For YGaIn2O6 (R3), the aim is to find the strain along [1-100] under uniaxial stress at which the band gap becomes 2.033 eV, within 0.003 eV. This was done with PBE, using the unnamed code. Keep in mind that we can run it at -2, -1, 0, +1 and +2 %, and at no other setting.

The first run, at 0 %, gave 2.018 eV. That is too low, and from one run alone it isn't clear which way to go, so the second run was at +2 %. It gave 1.938 eV. Since the last step took the result further from the target, the next run was at −1 %, in the opposite direction. It gave 2.033 eV. This result is close enough to 2.033 eV, so no further runs are needed. The search took three runs in total.

The table below lists every run from the steps above, in the order they were done.

```json
[
  {"strain (%)": 0, "band gap (eV)": 2.018},
  {"strain (%)": 2, "band gap (eV)": 1.938},
  {"strain (%)": -1, "band gap (eV)": 2.033}
]
```